The task is to find the thickness of a film with (10-10) faces at which the electron affinity of ZnO (wurtzite) reaches 4.596 eV, to within 0.020 eV. Calculations with PBE in SIESTA 5.4.2 are used to answer it. The settings that can be calculated are 5.7, 8.5, 11.4 and 14.2 Å. Values in between cannot be run.

Starting at 5.7 Å, the value obtained is 4.199 eV. Because the first setting was at the edge of the range and its value was too low, the remaining settings all lie in one direction. 8.5 Å follows and returns 4.414 eV. Moving the right way, but not far enough: the search continued to 11.4 Å, giving 4.524 eV. The last step went the right way but not far enough, so the next run was at 14.2 Å. It gives 4.607 eV. The value falls within tolerance, which concludes the search after four runs.